# Finding the pressure that gives Ge2SiN4 (P2_1/m) the wanted volume per atom

The aim was to find the pressure at which Ge2SiN4 (P2_1/m) has a volume per atom of 11.53 Å³, to within 0.03 Å³, using PET-OMat-S calculations in UPET 0.3.1. Calculations are available only at 0, 4, 8 and 12 GPa, so the answer is limited to these settings.

At 12 GPa, the starting point, the result is 11.32 Å³. So far the result is too low. Because pressure lowers the volume per atom, the search continued with 8 GPa and obtained 11.52 Å³. That is close enough to the target, 11.53 Å³, and the search stops here after two runs.